**Picking one of the crystals that contain gallium by its effective electron mass**

The question: which of 14 crystals that contain gallium has an effective electron mass of 0.53 mₑ, within 0.02 mₑ? The effective electron mass is calculated with r2SCAN in VASP 6.6.1, one candidate at a time. Earlier calculations give the band gap of each candidate. The table lists these values.

```
candidate,structure,band gap (eV)
AlGa3Sb4,P3m1,0.4
YGaO3,R-3c,4.9
Al3Ga2InN6,Cm,2.5
Sc2AlGaAs4,Amm2,0.9
GaAg2BiO4,P-3m1,0.9
Ba3Ga2O6,I4/mmm,1.3
NbGaO4,P2/c,3.6
Sc2AlGaS6,Cm,1.0
Y2Sc2GaN5,R3m,0.8
GaN,wurtzite,2.3
AlGa5Sb6,P3m1,0.5
GaAlN2,Pca2_1,3.6
Ga4As3P,P-43m,1.2
Y2ScGaO6,R3,4.9
```

Among crystals that contain gallium, a larger band gap mostly goes with a larger effective electron mass. Earlier results show this. It guides which candidate to try next.

First candidate: Ba3Ga2O6, with an effective electron mass of 0.38 mₑ.

Too low. The next choice is GaN, whose band gap is larger, at 2.3 eV. Its result is 0.18 mₑ.

The result for GaN moved away from the target, against the rule of thumb. So the band gap is not all that counts. The search continues. We are below the target. We pick a crystal with a larger band gap. That is Y2ScGaO6, with 4.9 eV, and it gives 0.53 mₑ.

The target was 0.53 mₑ. This crystal meets it, so the search stops here.